Search for the biaxial strain in the (001) plane that gives AlGa2As2P (Imm2) the wanted in-plane stress

Here the question is at what biaxial strain in the (001) plane the in-plane stress of AlGa2As2P (Imm2) comes to 0.60 GPa within 0.10 GPa, and it is answered by PBE calculations run in VASP 6.6.1. At -1, -0.5, +0.5 and +1 %, and at no other setting, runs could be performed.

Starting at +1 %, the calculation yields 1.11 GPa.

So far the result is too high, and more stretching needs more tensile stress. The search therefore moves to +0.5 %, where the value is 0.57 GPa.

This lies within the tolerance, so the search ends here.